Goal: the pressure at which the lattice parameter c of GePb3S4 (P4/mmm) reaches 11.65 Å, within 0.01 Å. Calculations use PET-MAD-S 1.6 in UPET. The choice is limited to 0, 1, 2 and 3 GPa. Runs at other settings are not possible.

First setting 3 GPa. The value comes out as 11.53 Å.
The result is too low. From physics, pressure usually shortens the lattice parameters. That points to 2 GPa as the next setting. 2 GPa gives 11.59 Å.
A straight line through the last two runs reaches the target at about 1.0 GPa. The nearest available setting is 1 GPa. It gives 11.65 Å.
This is within the tolerance. The search ends here.